### A screen of crystals of space group P4/nmm by maximum zone-centre phonon frequency without LO shift

Out of 11 crystals of space group P4/nmm, which one has a maximum zone-centre phonon frequency without LO shift of 169 cm⁻¹ (within 8 cm⁻¹)? To find out, we calculated the maximum zone-centre phonon frequency without LO shift for the candidates one after the other, using PET-OMat-S in UPET 0.3.1. The table below lists the mean atomic mass of each candidate, which we already know.

```
candidate,mean atomic mass (u)
NaAlSi,26.0
PdRuGe,93.4
BeCuP,34.5
NaHgSb,115.1
LiMgBi,80.1
MgMnSb2,80.7
NiPtAs,109.6
NaZnGe,53.7
CoAg2Sn,98.3
ZrInCuBi,119.6
Ni2AuPdSn2,109.7
```

For crystals of space group P4/nmm, a higher mean atomic mass usually goes along with a lower maximum zone-centre phonon frequency without LO shift, based on earlier results. This helped us choose the next candidate.

The first candidate is NiPtAs, and its maximum zone-centre phonon frequency without LO shift comes out as 246 cm⁻¹.

This is too high, so next we tried a crystal with a higher mean atomic mass: ZrInCuBi, whose mean atomic mass is 119.6 u. It gives 173 cm⁻¹.

This crystal fits the target of 169 cm⁻¹, and the search ends after two runs.